Screening films that contain hafnium for a target density of states near the Fermi level

The question is which of 11 films that contain hafnium has a density of states near the Fermi level of 0.58 states/eV per atom, to within 0.03 states/eV per atom. Candidates are calculated one after the other with PBEsol in the unnamed code. The mean nearest-neighbour distance of every candidate is known from earlier calculations. The following table collects these values.

| candidate | crystal structure | film | mean nearest-neighbour distance (Å) |
|---|---|---|---|
| Hf2Ti2NbN5(010) | Imm2 | 4.4 Å | 2.12 |
| ZrHfTi2Si4(100) | – | 10 Å, Hf at the surface | 2.55 |
| HfTi3(100) | Imm2 | 9.0 Å | 2.79 |
| HfTi4N4(001) | I4/m | 6.3 Å | 2.04 |
| HfTiSi2Ge2(110) | F222 | 10.7 Å | 2.56 |
| HfTa2Nb2C5(010) | Cm | 6.7 Å | 2.16 |
| ScHfCu2(110) | P4/mmm | 6.8 Å | 2.68 |
| MgHf2In4(100) | – | 10 Å, Mg at the surface | 2.96 |
| HfTi2CN2(010) | Imm2 | 8.7 Å | 2.08 |
| Hf3TiC4(110) | P4/mmm | 11.4 Å | 2.21 |
| HfTiSi4(110) | F222 | 8.4 Å | 2.53 |

Earlier results for films that contain hafnium show that a larger mean nearest-neighbour distance mostly goes with a higher density of states near the Fermi level. This trend guides the choice of candidates.

The calculation begins with HfTi2CN2(010) and yields 0.30 states/eV per atom. Since the result is too low, a candidate with a larger mean nearest-neighbour distance is chosen. Hf3TiC4(110) has a mean nearest-neighbour distance of 2.21 Å and gives 0.16 states/eV per atom. Contrary to the expected trend, Hf3TiC4(110) takes the value further from the target. This shows that the mean nearest-neighbour distance is not the only factor. The search continues. Since the result is too low, a candidate with a larger mean nearest-neighbour distance is chosen. ScHfCu2(110) has a mean nearest-neighbour distance of 2.68 Å and gives 1.17 states/eV per atom. Since the result is too high, a candidate with a smaller mean nearest-neighbour distance is chosen. HfTiSi4(110) has a mean nearest-neighbour distance of 2.53 Å and gives 0.59 states/eV per atom. This crystal is therefore the one sought, and the search ends.